### Shear strain between [001] and [010] as a control on the mean nearest-neighbour distance of GeTe (Pnma)

The target is a mean nearest-neighbour distance of 2.866 Å for GeTe (Pnma), within 0.001 Å. We calculate with rev-vdW-DF2 in VASP to locate the shear strain between [001] and [010] that gives it. Runs are available at 0, +2.25, +4.5 and +6.75 % and at no other setting.

The search begins at +2.25 %, which gives 2.869 Å. Since the value exceeds the target and one run gives no direction, we add a run at +4.5 %. It returns 2.866 Å. This is within the tolerance, so the search ends.